### Finding the biaxial strain in the (010) plane that gives GaAgSO (Pmm2) a chosen density

Suppose we need the density of GaAgSO (Pmm2) to be 5.621 g/cm³, within 0.010 g/cm³. We find the biaxial strain in the (010) plane that achieves this by calculating with PBEsol in VASP at one setting after another. Runs were not possible at arbitrary settings. We could use -3.6, -2.4, -1.2 and 0 % and no others.

The first run, at 0 %, gives 5.545 g/cm³. The result so far is too low. Since stretching a crystal usually lowers its density, the next setting should lie on the side that corrects this, so we ran −2.4 %, which gave 5.684 g/cm³.

Drawing a straight line through the last two results, we expect the target near −1.3 %. We take the closest setting we can, −1.2 %, and get 5.615 g/cm³. That is close enough to the target of 5.621 g/cm³, and no further runs were needed. In total the search took three runs.

For reference, all of these runs are collected in the following table, in the order they were carried out.

```
strain (%)  density (g/cm³)
0                     5.545
−2.4                  5.684
−1.2                  5.615
```